Finding the right share of Ni replaced by Mg for a target net spin moment per atom in KNiF3 (cubic perovskite)

Using r2SCAN0 in VASP 6.6.1, I looked for the share of Ni replaced by Mg at which the net spin moment per atom of KNiF3 (cubic perovskite) equals 0.30 μB to within 0.02 μB. The structures themselves come from an earlier relaxation with r2SCAN. Only the following settings could be computed: 0, 25, 50 and 75 %.

The first calculation, at 75 %, comes out at 0.10 μB. Because I had started at an extreme setting and fallen short, there was only one direction left to go. I moved to 50 % and obtained 0.20 μB.

Drawing a straight line through the last two results, I expect the target near 25 %. I ran the closest available setting, 25 %, and got 0.30 μB. This falls within the tolerance, and I stopped there.